For PbO2 (rutile), which share of Pb replaced by Hf gives a lattice parameter c of 3.343 Å, within 0.006 Å? I find out by running HSE06 calculations in VASP 6.6.1. You can choose among 0, 25, 50, 75 and 100 %, since these are the settings at which runs can be done.

I begin with 75 %, which yields 3.245 Å. I am below the target and do not yet know in which direction to go. At 50 % I get 3.309 Å. A straight line through the last two runs reaches the target at about 37 %. The nearest setting available is 25 %, and it gives 3.339 Å. This meets the target of 3.343 Å within the tolerance, and the search stops.